For Fe7NiPt8 (Cmmm), what pressure gives a lattice parameter c of 2.654 Å within 0.002 Å? Calculations with PET-OMat-S, done in UPET, will tell us. Keep in mind that the search is limited to the settings 0, 4, 8 and 16 GPa, because runs can only be carried out at these.

We begin at 16 GPa and obtain 2.626 Å. The result so far is too low. Since pressure usually shortens the lattice parameters, the next setting should lie on the side that corrects this, so we ran 4 GPa, which gave 2.653 Å. The value is within the tolerance, which completes the search after two runs.